Finding the biaxial strain in the (010) plane at which Ba2ScNbO6 (Amm2) reaches a given mean nearest-neighbour distance

A value of the biaxial strain in the (010) plane is looked for at which the mean nearest-neighbour distance of Ba2ScNbO6 (Amm2) lies within 0.002 Å of 2.124 Å. The calculations are done in VASP with PBEsol. Runs are restricted to a fixed set of settings, namely -4.5, -3, -1.5 and 0 %.

To begin with, a calculation is made at 0 %. It gives 2.131 Å. So far the result is too high. It is known that stretching a crystal usually moves its atoms apart. Accordingly, -3 % is tried next, and 2.112 Å is obtained. A straight line through the last two runs reaches the target at about -1.1 %. The nearest setting available is -1.5 %, where 2.124 Å is obtained. The result is close enough to the target, 2.124 Å, and no further runs are needed. In total, three runs were made.